For W4Se5S3 (P3m1), the volume per atom depends on biaxial strain in the (0001) plane. The aim is a value of 19.0 Å³, within 0.1 Å³. The calculations are done with GFN1-xTB in tblite. The settings at which a calculation may be performed are restricted to -3, -1.5, 0, +1.5 and +3 %.

Start at 0 %. The result is 18.0 Å³.

So far the result was too low. It is known that stretching a crystal usually gives it more volume. That pointed to +1.5 % as the next setting. The run gave 18.5 Å³.

The last two runs give a straight line. That line hits the target at roughly +3.0 %. So the next run is at +3 %. It yields 19.0 Å³.

This is within the tolerance. The search ends here.